The minimum optical phonon frequency is to be 74.92 cm⁻¹, within 2.00 cm⁻¹, for one of 10 crystals of space group Pm. Candidates are calculated singly with SevenNet-l3i5, using SevenNet.

Earlier calculations give the volume per atom of each candidate, listed below.

```
candidate    volume per atom (Å³)
TaCo3Ru3Mo                  13.32
Co3PdSi3Ge                  12.93
BaZnSeO                     23.30
Pd3IrSi4                    15.05
HfGeSn2O8                   13.44
Fe2Ni8PdPt                  11.72
W2Si3Ge                     14.14
MgHg3O4                     16.80
Pd3PtGe2Sn2                 18.43
ZrHf3Si2Ge2                 18.01
```

We are guided by earlier results for crystals of space group Pm: where the volume per atom is larger, the minimum optical phonon frequency is mostly lower.

1. The first candidate is TaCo3Ru3Mo. Its minimum optical phonon frequency comes out at 58.49 cm⁻¹.
2. Since the value falls short of the target, we choose a smaller volume per atom: Fe2Ni8PdPt (11.72 Å³), which gives 74.81 cm⁻¹.

The result agrees with the target of 74.92 cm⁻¹ within the tolerance, so this is the crystal sought.